### How to search crystals of space group Cm for a target formation energy

Among 11 crystals of space group Cm, we look for one whose formation energy comes to −0.4386 eV/atom, allowing 0.0300 eV/atom either way. We calculate the formation energy with AM05 in SIESTA, one crystal at a time.

Here are the candidates together with their volumes per atom, taken from earlier calculations.

```
candidate     volume per atom (Å³)
In2AsP                      27.398
Si8GeSn6C                   23.997
AlGa3As3P                   22.477
Al6GaAs6P                   22.898
Ga2In6SbAsP6                25.941
W4Si5Ge3                    13.963
SiGe8SnC2                   19.892
Ga2AsP                      21.877
AlB6As3N4                    9.413
MgZn2O3                     12.018
GaIn2AsP2                   25.009
```

Among crystals of space group Cm, a larger volume per atom mostly goes together with a higher formation energy, as earlier results show. This gives us a useful hint for choosing the next candidate.

The first candidate is In2AsP. Its formation energy comes out as −0.2240 eV/atom. To bring the value down, a crystal with a smaller volume per atom is needed. GaIn2AsP2, with a volume per atom of 25.009 Å³, gives −0.2313 eV/atom. Since the value exceeds the target, the next candidate should have a smaller volume per atom. The calculation for Al6GaAs6P, whose volume per atom is 22.898 Å³, gives −0.4235 eV/atom. This falls within the tolerance, so the search is complete after three runs, and this crystal is our answer.